I wanted to find the pressure at which Th2BiN2 (I4/mmm) has a density of 10.8 g/cm³, give or take 0.1 g/cm³, and used PBEsol in the unnamed plane-wave code to get there. I can only run the calculations at 0, 1, 2 and 4 GPa, so the answer has to come from one of those settings.

I started at 0 GPa and got 10.3 g/cm³. So far the value is too low. We know that pressure raises the density, so the next setting I tried was 2 GPa. It gave 10.6 g/cm³. A straight line through the last two runs reaches the target at about 3.3 GPa. The nearest setting I can use is 4 GPa, which gives 10.8 g/cm³. That falls inside the tolerance, and the search took three runs in total.